### Searching bismuth-doped crystals for a wanted change in volume per atom

This entry follows a search through 15 bismuth-doped crystals for a change in volume per atom of 4.90 %, within 0.30 %. Each candidate is calculated in turn with r2SCAN, using VASP.

The table below lists the distance to the site's neighbours of each candidate, as found in earlier calculations.

```
candidate,crystal structure,defect,mean distance to neighbours (Å)
WN,WC type,"Bi-doped, cell of 36 atoms",2.4554
Ca3SiO,Imma,"Bi-doped, cell of 40 atoms",3.4240
Ag3AsS4,Pmn2_1,"Bi-doped, cell of 32 atoms",2.4981
GeSnO4,P-42_1m,"Bi-doped, cell of 24 atoms",2.1667
Si7Ge3,Cm,"Bi-doped, cell of 30 atoms",2.6615
W4MoN5,P-6m2,"Bi-doped, cell of 40 atoms",3.0355
Ba2TiSnO6,Fm-3m,"Bi-doped, cell of 40 atoms",2.1788
Sc5Pb3,P6_3/mcm,"Bi-doped, cell of 32 atoms",3.2106
SiGe,Imm2,"Bi-doped, cell of 32 atoms",2.6429
In2CdSnAs4,I-42m,"Bi-doped, cell of 32 atoms",2.7788
KSnAs,P6_3mc,"Bi-doped, cell of 24 atoms",2.8035
SnSb2Te2Se2,R-3m,"Bi-doped, cell of 28 atoms",2.9708
SrGaSnH,P3m1,"Bi-doped, cell of 36 atoms",2.7865
Mg2ZnO3,P-3m1,"Bi-doped, cell of 24 atoms",2.3478
CdHgTeS,Pmm2,"Bi-doped, cell of 32 atoms",2.8872
```

Earlier results for bismuth-doped crystals show that those with a larger distance to the site's neighbours mostly have a smaller change in volume per atom. This helps decide which candidate to try next.

A first calculation for Bi-doped Ag3AsS4 gives a change in volume per atom of 2.76 %.

Since that is too low, we pick Bi-doped Mg2ZnO3, whose distance to the site's neighbours is smaller at 2.3478 Å. Its result is 9.00 %.

The last two results, joined by a straight line, point to a distance to the site's neighbours near 2.4466 Å. Of the remaining crystals, Bi-doped WN fits best (2.4554 Å). Its result is 4.95 %.

This crystal is the one we were after, and the search ends.